## Effect of pressure on the band gap of ZrPbSeO2 (P4/mmm)

We want the pressure at which ZrPbSeO2 (P4/mmm) has a band gap of 1.294 eV, to within 0.009 eV. The runs below use r2SCAN in the unnamed plane-wave code. For this question, the choice is limited to 0, 3, 6 and 12 GPa, since those are the only settings at which runs are possible.

We start at 0 GPa. This gives 1.337 eV. Starting from an extreme setting, the first result was too high. Settings on that side are exhausted by definition, so we move inward to 3 GPa. The result there is 1.291 eV. That result is close enough to the target, and the search ends.